### The Fermi velocity of VIr (P4/mmm) as a function of biaxial strain in the (001) plane: work so far

Using PBEsol in VASP, we search for the biaxial strain in the (001) plane that brings the Fermi velocity of VIr (P4/mmm) to 4.50 ×10⁵ m/s, accepting any result within 0.02 ×10⁵ m/s. The available settings are -0.75, 0, +0.75 and +1.5 %, and any answer must come from this list.

Our first calculation was done at -0.75 %. It gives 4.63 ×10⁵ m/s. The first run already used the setting at the end of the range, and its value came out too high. Only settings on one side remain, so the next run used 0 %, which gave 4.49 ×10⁵ m/s. The value is within the tolerance, and we stopped the search at this point, after two runs in total.